This search covers 12 films with (0001) faces. The goal is an ionisation energy of 7.940 eV, within 0.200 eV. Candidates are calculated one at a time with HSE06@PBE in GPAW. Structure relaxation was done separately, with PBEsol. Previous calculations provide the band gap for all candidates. They are listed in the following table.

| candidate | crystal structure | film | band gap (eV) |
|---|---|---|---|
| AlGaO3(0001) | R-3 | 17.7 Å | 5.6 |
| Si3N4(0001) | P6_3/m | 7.3 Å | 3.3 |
| In2O3(0001) | R-3c | 14.6 Å | 2.7 |
| Ga2Se3(0001) | P6_122 | 12.8 Å | 2.0 |
| Si3Br(0001) | – | 10 Å, H-capped, Br at the surface | 1.3 |
| Al2O3(0001) | R-3c | 6.5 Å | 6.8 |
| SnO2(0001) | P3_121 | 10.4 Å | 3.4 |
| Si7S2O12(0001) | – | 13 Å, S at the surface | 4.3 |
| SiSn(0001) | P6_3/mmc | 13.8 Å, H-capped | 1.0 |
| GeO2(0001) | P3_121 | 7.6 Å | 4.5 |
| In2S3(0001) | R-3c | 5.9 Å | 2.3 |
| Si3H(0001) | – | 10 Å, H-capped, H at the surface | 1.5 |

Earlier data on films with (0001) faces help here. In these, the ionisation energy is mostly higher where the band gap is larger. This tells us which candidate to try.

The first candidate is In2S3(0001). Its ionisation energy comes out as 6.496 eV. The last result is too low. We therefore try Si7S2O12(0001), whose band gap of 4.3 eV is larger. This gives 7.978 eV. The tolerance is met. We have found the crystal we were looking for.